To find an ionisation energy of 4.71 eV within 0.10 eV among 12 films with (001) faces, we calculated the candidates one at a time with HSE06@PBE in GPAW. The structures used here come from an earlier relaxation with PBE. Here is the band gap for each candidate, taken from earlier calculations.

| candidate | crystal structure | film | band gap (eV) |
|---|---|---|---|
| HfCdO3(001) | C2/m | 21.2 Å | 3.97 |
| AgBr(001) | rock salt | 14.6 Å | 2.10 |
| BiSeCl(001) | Pnma | 11.7 Å | 2.35 |
| NaBr(001) | rock salt | 15.1 Å | 5.26 |
| GaBiO3(001) | C2/m | 6.9 Å | 3.72 |
| ZnO(001) | rock salt | 13.0 Å | 2.36 |
| GeSnO4(001) | P2_1/c | 10.3 Å | 2.68 |
| HfO2(001) | P2_1/c | 5.3 Å | 6.05 |
| Si3Ge(001) | P2/m | 6.8 Å, H-capped | 1.72 |
| PbSe(001) | rock salt | 12.4 Å | 1.40 |
| CaO(001) | rock salt | 19.4 Å | 4.33 |
| KNa2I3(001) | – | 11 Å, Na at the surface | 4.24 |

Earlier results for films with (001) faces show that those with a larger band gap mostly have a higher ionisation energy. This helps decide which candidate to try next.

1. Starting with HfO2(001), we get 8.32 eV.
2. The result is above the target, so the next candidate should have a smaller band gap. Si3Ge(001), with 1.72 eV, comes out at 5.01 eV.
3. That is too high, so next comes a crystal with a smaller band gap: PbSe(001), at 1.40 eV. It gives 4.78 eV.

So this is the crystal we were looking for.